The search concerns TaSiC2 (P6_3mc): which pressure gives a density of 8.01 g/cm³, within 0.02 g/cm³? It is carried out with r2SCAN in the unnamed code. Runs can be performed at the following settings only: 0, 3, 6, 9 and 12 GPa.

The search begins at 0 GPa, which gives 7.88 g/cm³.

So far the result is too low. It is known that pressure raises the density. The next setting was therefore 3 GPa, which gave 8.00 g/cm³.

The target of 8.01 g/cm³ is met within the tolerance. The search is complete after two runs.